Among 10 crystals of four elements, we look for one whose maximum zone-centre phonon frequency without LO shift is 671 cm⁻¹, to within 10 cm⁻¹. Each candidate is calculated separately with PET-OMat-S, using UPET 0.3.1. Before starting, it helps to recall the bulk modulus of the candidates, known from earlier calculations:

| candidate | bulk modulus (GPa) |
|---|---|
| TiAl2CoNi2 (Amm2) | 157 |
| PtIr3Si3Ge (Pm) | 192 |
| Al2Ga4P3N3 (Pm) | 103 |
| TaMo2CN2 (Cm) | 348 |
| AlB2PN2 (P3m1) | 195 |
| ZrTiSi3Ge (C2) | 121 |
| TaNbMo2P4 (Imm2) | 197 |
| Li4NiPdAs4 (C2/m) | 47 |
| Zr2HfTiN4 (P4/mmm) | 245 |
| HfTiSiGe (Pm) | 137 |

The choice is guided by what earlier results show for crystals of four elements. Within this group, a higher bulk modulus mostly comes with a higher maximum zone-centre phonon frequency without LO shift.

We start the search with ZrTiSi3Ge and obtain 377 cm⁻¹.

This is too low, so we turn to a crystal with a higher bulk modulus: Zr2HfTiN4, whose bulk modulus is 245 GPa. It gives 513 cm⁻¹.

We are below the target, and a crystal with a higher bulk modulus comes next: TaMo2CN2, at 348 GPa. Its result is 673 cm⁻¹.

Since this falls within the tolerance, this crystal is the answer, found after three runs.